Task: find which of 12 crystals that contain indium has a band gap of 2.81 eV, within 0.07 eV. The band gap is calculated for one candidate at a time, with GLLB-SC in GPAW. Structures were not relaxed in these runs. They had been relaxed earlier with PBE. Known mean atomic mass for all candidates:

| candidate | structure | mean atomic mass (u) |
|---|---|---|
| AlIn4P5 | Imm2 | 64.11 |
| Ga3InN4 | Pmc2_1 | 47.50 |
| AlGa2InP4 | Pm | 50.64 |
| InAlN2 | I-42d | 42.45 |
| Sc2AlIn3N6 | P1 | 45.45 |
| AlGaIn2As4 | Fmm2 | 78.25 |
| Al5InSb6 | Cm | 81.69 |
| Sc2InN3 | Immm | 41.13 |
| AlGaInP3 | Imm2 | 50.74 |
| YGa2InO6 | Cm | 43.92 |
| Sc2AlInN4 | P-4m2 | 35.97 |
| Al3InAs4 | P-43m | 61.93 |

Earlier results for crystals that contain indium show that a higher mean atomic mass mostly goes with a smaller band gap. This guides the choice.

First candidate: InAlN2. Its band gap is 2.47 eV. Too low. We choose Sc2AlInN4, with a lower mean atomic mass of 35.97 u. It gives 3.20 eV. By a straight line through the last two results, the target lies near 39.43 u in mean atomic mass. Sc2InN3 is closest at 41.13 u. It gives 2.77 eV. This is the crystal in question, and the search is done.